### Mean nearest-neighbour distance of Rb2WCl6 (Fm-3m) as a function of biaxial strain in the (111) plane

The aim is to set the biaxial strain in the (111) plane so that Rb2WCl6 (Fm-3m) reaches a mean nearest-neighbour distance of 2.590 Å, to within 0.001 Å. Calculations with PBEsol in GPAW 26.7.0 are used for this. Runs are only possible at -3, -2, -1 and 0 %.

Run one, at 0 %, returns 2.607 Å. The current value is too high. It is known that stretching a crystal usually moves its atoms apart. This points towards -2 %, which gives 2.590 Å. This meets the target of 2.590 Å. We stop here.